The question is at which strain along [11-20] under uniaxial stress the uniaxial stress of AlIn3Sb2P2 (R3m) reaches 0.543 GPa, to within 0.060 GPa. Calculations with CP2K at the PBE level are used to answer it. Calculations are, however, available only at -1, -0.5, +0.5 and +1 %, so the answer must be drawn from these settings alone.

Starting at -0.5 %, one obtains -0.228 GPa. Because more stretching needs more tensile stress, a value that is too low indicates which side of the range to explore. The next run, at +0.5 %, yields 0.236 GPa. A linear estimate from the last two points places the target near +1.16 %, so the next run is at +1 %, the closest setting available. It gives 0.553 GPa. As this is within the tolerance of the target, the search is complete, having required three runs in all.